Search for a target density among crystals that contain phosphorus

To find which of 11 crystals that contain phosphorus reaches a density of 6.231 g/cm³ to within 0.100 g/cm³, candidates were calculated in turn using PBE as implemented in VASP.

The table below gives the known mean atomic mass of every candidate.

\begin{tabular}{lrr}
\hline
candidate & structure & mean atomic mass (u) \\
\hline
P2C3 & P-3m1 & 19.60 \\
ScB2P3 & P4mm & 26.58 \\
CsP2 & fluorite & 64.95 \\
Al3Sb2P & P4mm & 59.24 \\
Ga3P & P3m1 & 60.04 \\
Ga4Sb3P & Amm2 & 84.39 \\
Lu2Si3P & P-3m1 & 77.53 \\
AlP & zinc blende & 28.98 \\
AlB5P6 & P3m1 & 22.24 \\
AlB3P4 & P-4m2 & 22.91 \\
Zn3AuP & Pm-3m & 84.82 \\
\hline
\end{tabular}

Among crystals that contain phosphorus, a higher mean atomic mass has in earlier results mostly gone with a higher density, which served as a guide in choosing the next candidate.

1. The search begins with Ga4Sb3P, which gives 5.082 g/cm³.
2. Since the value falls short of the target, the next candidate is Zn3AuP, whose mean atomic mass is higher at 84.82 u. Its result is 6.191 g/cm³.

This crystal is therefore the one that was sought, and the search ended there.